Among 15 crystals that contain gallium, one with a minimum direct gap of 3.02 eV (tolerance 0.09 eV) is sought. Each candidate is calculated separately, r2SCAN in GPAW 26.7.0. The crystal structures had been relaxed with PBEsol before these calculations.

Each candidate's mean atomic mass is known in advance, as follows:

| candidate | structure | mean atomic mass (u) |
|---|---|---|
| AlGa5As5P | P3m1 | 65 |
| MgScGaO4 | Imma | 29 |
| GaAlP2 | P3m1 | 40 |
| Y2GaInN4 | P2/m | 52 |
| AlGaSbAs | R3m | 73 |
| Ga2AgAuS4 | P222_1 | 72 |
| AlGa2As2P | I-4m2 | 58 |
| AlGa2N3 | I-4m2 | 35 |
| Sc2GaBN4 | Pm | 28 |
| GaN | zinc blende | 42 |
| Al2Ga4AsP5 | Cm | 47 |
| GaN | wurtzite | 42 |
| ZnGa2S4 | I-4 | 48 |
| Al2GaSbN4 | Pm | 38 |
| Ga2InP3 | I-4m2 | 58 |

The choice of candidates follows a trend seen earlier for crystals that contain gallium. Those with a higher mean atomic mass mostly have a smaller minimum direct gap.

Starting with GaN (zinc blende): 2.35 eV. To bring the value up, MgScGaO4 is chosen for its lower mean atomic mass (29 u). Result: 4.07 eV. From the last two results on a straight line, the target lies at about 37 u in mean atomic mass. The run on Al2GaSbN4 (38 u) gives 1.50 eV. A linear estimate puts the target at a mean atomic mass of about 33 u. AlGa2N3 comes nearest with 35 u and yields 3.08 eV. This crystal matches the target within the tolerance, which ends the search after four runs.